Search among crystals of space group C2/m for a target mean nearest-neighbour distance

The task is to find, among 15 crystals of space group C2/m, one with a mean nearest-neighbour distance of 2.193 Å within 0.020 Å. The mean nearest-neighbour distance is calculated with PBEsol in VASP, candidate by candidate.

Known mean atomic masses of the candidates:

| candidate | mean atomic mass (u) |
|---|---|
| BaHfAg2O4 | 74.44 |
| GaIn2Sb2As | 102.97 |
| ZrNb2N3 | 53.18 |
| ZrNb4N5 | 53.29 |
| ZrTi2CrC4 | 35.87 |
| In2CuAuO4 | 69.27 |
| Ti2SiGeO8 | 27.04 |
| Hf3Co4Ni2Si6 | 70.47 |
| Fe3CoNi8 | 58.00 |
| ZrHfTi4N6 | 45.44 |
| Ti3NbO8 | 30.37 |
| YScSi2O7 | 27.46 |
| Zn2GeSnO6 | 41.81 |
| TaSN | 75.67 |
| Ba2LaTaO6 | 69.05 |

The choice is guided by earlier results for crystals of space group C2/m: there, a higher mean atomic mass mostly means a larger mean nearest-neighbour distance. YScSi2O7 comes first and gives 1.731 Å. Below target. The next candidate, Ba2LaTaO6, has a higher mean atomic mass of 69.05 u and gives 2.178 Å. The target of 2.193 Å is met, and the search ends with this crystal.